### Searching crystals that contain bismuth for a wanted formation energy

The task is to find, among 10 crystals that contain bismuth, a crystal with a formation energy of -2.9593 eV/atom within 0.0100 eV/atom. We calculate one candidate after another with LDA, using CP2K 2026.2. Each candidate's volume per atom is known from earlier calculations. The values are as follows.

```
candidate	structure	volume per atom (Å³)
Ga4In4BiSb3As4	R3m	28.1
Bi5SbS6	P3m1	25.5
Al2Bi2Te3	R-3m	28.2
LaAl2BiO6	P4/nbm	10.5
CdSiBi2	P3m1	32.6
Bi4Te3Se3	C2/m	30.7
VBiAs2Br2	Pmm2	25.4
Bi4Te3S3	Cm	28.5
AlIn3Bi2Sb2	Cm	33.6
Ge2BiSbTeSe4	Cm	26.5
```

The choice follows a trend from earlier results. In crystals that contain bismuth, the formation energy is mostly higher when the volume per atom is larger.

We begin the search with Bi4Te3Se3. Its formation energy comes out as -0.2375 eV/atom. This is above the target, so we pick a crystal with a smaller volume per atom next: LaAl2BiO6, with a volume per atom of 10.5 Å³. It gives -2.9634 eV/atom. The result falls within the tolerance, so this is the crystal the search is after.